Which of 14 films that contain selenium has an ionisation energy of 6.369 eV, within 0.060 eV? The ionisation energy is calculated for one candidate at a time with LDA in SIESTA. Before these calculations, each structure had been relaxed with PBEsol. The band gaps of the candidates come from earlier calculations. They are as follows.

```
candidate           crystal structure    film  band gap (eV)
MgCdSe2(11-20)                   P3m1   8.5 Å            2.1
Zn3SeS2(11-20)                    R3m   3.9 Å            3.4
TeSe5(100)                         C2  21.1 Å            0.4
Mg2SeS(010)                      Pmmn  21.3 Å            1.7
ZnCd3Se2S2(010)                    Cm   8.3 Å            1.9
GeSe(11-20)                       R3m  21.5 Å            0.5
HfTiSe4(110)                 I4_1/amd   9.3 Å            0.7
Ag2Se(100)                 P2_12_12_1   9.0 Å            1.0
Ga2SeS(100)                    Pmn2_1   5.6 Å            0.3
Zn4HgTe2Se3(11-20)                R3m   8.3 Å            1.5
Sn5Se4S(11-20)                   R-3m   8.4 Å            0.7
Zn3BeSeS3(11-20)                  R3m   3.8 Å            3.5
SnPbSeS(11-20)                    R3m   8.4 Å            0.9
Ga2Se3(010)                        Cc  17.5 Å            1.2
```

Earlier results for films that contain selenium show that a larger band gap mostly goes with a higher ionisation energy. This guides the choice of candidates.

GeSe(11-20) is calculated first. It gives 4.861 eV. Below the target. The search turns to Zn3BeSeS3(11-20), whose band gap is 3.5 eV, a larger value. Its result is 6.357 eV. This crystal is the one sought. The search ends.